### Na3Sb (P6_3/mmc): which biaxial strain in the (11-20) plane gave the band gap we were after

We used GPAW with HSE06@PBE to work out which biaxial strain in the (11-20) plane gave Na3Sb (P6_3/mmc) a band gap of 0.96 eV, allowing 0.01 eV either way. We did not relax the structures in these runs. That had been done beforehand with PBEsol. Only the settings -2.4, -1.2, 0, +1.2 and +2.4 % are admissible for the calculations.

Our first try was at 0 %, which came out at 1.05 eV. The value was above the target, but a single point did not show the direction, so we tried -2.4 % next and got 1.15 eV.

Going by a straight line through the two latest results, the target sat at roughly +2.2 %. The closest setting on offer was +2.4 %, which came out at 0.87 eV. From the last two runs, a linear estimate gave about +0.9 %. We could not run exactly there, so we took +1.2 % and got 0.96 eV. This result was close enough to the target of 0.96 eV, and the search ended after four runs.